**Search among crystals of three elements for a target maximum zone-centre phonon frequency without LO shift**

This section searches 10 crystals of three elements for a maximum zone-centre phonon frequency without LO shift of 719.9 cm⁻¹, within 20.0 cm⁻¹. Each candidate is calculated in turn with PBEsol in Quantum ESPRESSO.

The mean nearest-neighbour distance of each candidate is known from earlier calculations. The table lists these values.

| candidate | mean nearest-neighbour distance (Å) |
|---|---|
| YInCu2 (Heusler) | 2.825 |
| Ga3AlN4 (R-3m) | 2.083 |
| LiAuTe (P6_3/mmc) | 2.860 |
| ZnCdSe2 (P6_3mc) | 2.492 |
| GaIn2N3 (Immm) | 2.204 |
| Ag2PdO2 (Immm) | 2.128 |
| SiGeO4 (I-4m2) | 1.796 |
| Ti3PbB (Pm-3m) | 2.329 |
| Pb2IN (R-3m) | 2.785 |
| ScNbO4 (P2/c) | 1.940 |

Within crystals of three elements, the maximum zone-centre phonon frequency without LO shift is mostly lower where the mean nearest-neighbour distance is larger. This rule from earlier results directs the search.

The first candidate is ZnCdSe2. Its maximum zone-centre phonon frequency without LO shift comes out as 229.5 cm⁻¹. Too low a value calls for a smaller mean nearest-neighbour distance. The next candidate is SiGeO4, at 1.796 Å. The result is 862.1 cm⁻¹. A linear estimate gives about 1.952 Å for the mean nearest-neighbour distance. Among the remaining crystals, ScNbO4 at 1.940 Å is nearest. It gives 805.8 cm⁻¹. The straight line through the last two results points to a mean nearest-neighbour distance of about 2.160 Å. The next candidate is Ag2PdO2, at 2.128 Å. Its value is 471.1 cm⁻¹. A straight line through the last two results puts the target at a mean nearest-neighbour distance of about 1.988 Å. Among the remaining candidates, Ga3AlN4 comes nearest, at 2.083 Å. It gives 709.0 cm⁻¹. This is within the tolerance. This crystal is the one sought.